Matching a target density within a set of crystals of the NiAs type that contain nitrogen

We search 8 crystals of the NiAs type that contain nitrogen for one with a density of 7.4 g/cm³ to within 0.3 g/cm³, running PBEsol calculations in Quantum ESPRESSO 7.5 one candidate at a time.

Below, each candidate is listed with its mean atomic mass, which we already know.

```
candidate  mean atomic mass (u)
WN                        98.92
GaN                       41.87
CrN                       33.00
TaN                       97.48
ScN                       29.48
MoN                       54.98
NbN                       53.46
TcN                       55.50
```

Earlier results for crystals of the NiAs type that contain nitrogen show that those with a higher mean atomic mass mostly have a higher density. We use this to guide the choice.

The first candidate is MoN, with a density of 9.4 g/cm³.

Too high. We move to GaN, whose mean atomic mass is lower at 41.87 u, and get 7.2 g/cm³.

This is close enough, so the search ends with this crystal after two runs.